The question was at which biaxial strain in the (001) plane the minimum direct gap of FeS2 (Pnnm) comes to 1.13 eV, within 0.01 eV. I answered it by calculations with PBE in Quantum ESPRESSO 7.5. The calculations can only be carried out at -1, 0, +1 and +2 %, so the answer is limited to these settings.

The first run, at 0 %, gave 1.20 eV. This value is too high. As one run does not show which way to go, I tried +2 % next, which gave 1.01 eV.

A linear estimate from the last two runs places the target at about +0.7 %. I ran the nearest available setting, +1 %, and obtained 1.13 eV. With this result the target is met within the tolerance, after three runs.